# Share of P replaced by As required for a target bulk modulus in Cd2SiGeP4 (I-4)

Calculations with PBEsol in the unnamed plane-wave code were used to find the share of P replaced by As at which the bulk modulus of Cd2SiGeP4 (I-4) came to 67.1 GPa, to within 0.7 GPa. Runs were available for 0, 25, 50, 75 and 100 %, and only for these.

Starting at 50 %, the calculation returned 70.3 GPa. Since the result was too high and a single run gave no direction, a second run followed at 75 %. The result was 66.9 GPa. The result lay within the tolerance of the target, so no further runs were made.